This section concerns the biaxial strain in the (010) plane needed for the volume per atom of Cs4HBr2F (Cmmm) to reach 35.52 Å³, within a tolerance of 0.06 Å³. I ran CHGNet 0.3.0+D3(BJ) calculations in the chgnet package at successive settings. Calculations can be carried out only at the following settings: -3.6, -2.4, -1.2 and 0 %.

The first run, at 0 %, gave 36.35 Å³. The value obtained so far was too high. Since stretching a crystal usually gives it more volume, I chose -1.2 % as the next setting, which gave 35.96 Å³. The last two runs, joined by a straight line, point to about -2.6 %. At -2.4 %, the closest available setting, I obtained 35.52 Å³. With 35.52 Å³ at -2.4 %, the target of 35.52 Å³ is met after three runs in total.